# Locating a target minimum direct gap within crystals that contain aluminium

LDA calculations in SIESTA are used to identify, among 11 crystals that contain aluminium, a crystal whose minimum direct gap equals 2.182 eV within 0.100 eV. One candidate is calculated at a time. The crystal structures were not relaxed in these calculations but taken from a prior relaxation with PBE.

The following table gives the mean atomic mass of each candidate, which is known in advance.

\begin{tabular}{lrr}
\hline
candidate & structure & mean atomic mass (u) \\
\hline
Al5AsP4 & I-4 & 33 \\
YSc2Al2N5 & R3m & 30 \\
AlGa5As3P3 & Pm & 58 \\
Sc2AlInN4 & I-4m2 & 36 \\
AlBN2 & R3m & 16 \\
Mg4NbAlO8 & I-4 & 25 \\
BaTiAl2O6 & Imm2 & 34 \\
AlP & wurtzite & 29 \\
AlGa2P3 & P3m1 & 43 \\
AlGaSbP & R3m & 62 \\
AlIn2AsN4 & Pm & 48 \\
\hline
\end{tabular}

Among crystals that contain aluminium, a smaller minimum direct gap has mostly been found together with a higher mean atomic mass in earlier work. The selection is guided accordingly.

A value of 0.304 eV is obtained for AlGaSbP, the first candidate. As the result is too low, AlGa2P3 is calculated next, its mean atomic mass of 43 u being lower. It yields 1.696 eV. Linear estimation based on the last two results indicates a mean atomic mass of roughly 36 u. The candidate nearest to this, Sc2AlInN4 at 36 u, results in 1.436 eV. Contrary to expectation, the result for Sc2AlInN4 departs further from the target. The mean atomic mass thus provides only a partial guide, and the search goes on. As the result is too low, AlP is calculated next, its mean atomic mass of 29 u being lower. It yields 2.228 eV. The target of 2.182 eV is thus met by this crystal, and no further candidates were examined.